**Tuning of VMoSeS3 (P3m1) toward a target maximum atomic spin moment by means of the biaxial strain in the (0001) plane**

Runs at different values of the biaxial strain in the (0001) plane were performed with PBE+D3(BJ) in VASP in order to bring the maximum atomic spin moment of VMoSeS3 (P3m1) to 0.58 μB, within 0.01 μB. The settings accessible to the calculations are restricted to -3.6, -2.4, -1.2 and 0 %.

The first calculation, at 0 %, gives 0.68 μB. With the first run placed at the extreme setting and its value too high, all remaining candidates lay on one side. Of these, -1.2 % was calculated next and yielded 0.64 μB.

Since the last step was in the right direction but insufficient, the setting is moved on to -3.6 %, giving 0.52 μB. Assuming a linear dependence between the last two points, the target would be reached at about -2.4 %. At -2.4 %, the nearest setting available, 0.58 μB is obtained. This is within the tolerance of the target, 0.58 μB, and the search was ended after four runs.

A complete list of the runs, arranged in the sequence in which they were carried out, is given in the table below.

```
strain (%),max. spin moment of an atom (μB)
0,0.68
-1.2,0.64
-3.6,0.52
-2.4,0.58
```